**Volume per atom of ZrHfO4 (Pc) as a function of biaxial strain in the (001) plane**

The aim is to find the biaxial strain in the (001) plane at which ZrHfO4 (Pc) has a volume per atom of 10.706 Å³ to within 0.020 Å³. Each run is a PBEsol calculation in Quantum ESPRESSO. Calculations are available only at -2.4, -1.6, -0.8 and 0 %.

Starting from -0.8 % gives 10.923 Å³.

The search moves to -2.4 %, because the value is too high and stretching a crystal usually gives it more volume. The result there is 10.693 Å³.

This meets the target within the tolerance, which ends the search.

Between the runs, interpolation gives about -2.310 % for exactly 10.706 Å³.